Selecting from crystals of three elements by effective hole mass

The task is to find, among 12 crystals of three elements, one whose effective hole mass is 3.2 mₑ within 0.1 mₑ. Calculations use PBE in VASP, one crystal at a time. Earlier calculations give the following minimum direct gap for the candidates.

| candidate | structure | minimum direct gap (eV) |
|---|---|---|
| ZnCdTe2 | Pmm2 | 0.73 |
| YAl2N3 | Immm | 1.96 |
| YTaO4 | Pbcn | 3.40 |
| Si6GeC7 | I-4m2 | 1.42 |
| SnSiO4 | P-3m1 | 1.65 |
| Ti3CO8 | P3m1 | 2.67 |
| ZnHgS2 | P3m1 | 0.37 |
| LiCuO | I4/mmm | 1.75 |
| Hf2GeN4 | I-42d | 1.72 |
| Al2B3As5 | C2 | 1.62 |
| ZnPbTe2 | R3m | 1.39 |
| SiGeO4 | Pmn2_1 | 2.56 |

Guide for crystals of three elements, from earlier results: a larger minimum direct gap mostly comes with a larger effective hole mass.

The first candidate is Hf2GeN4. Its effective hole mass comes out at 0.8 mₑ.

The result falls short, so the search moves to a larger minimum direct gap: YTaO4 (3.40 eV) yields 3.2 mₑ.

This crystal is the one looked for, found after two runs.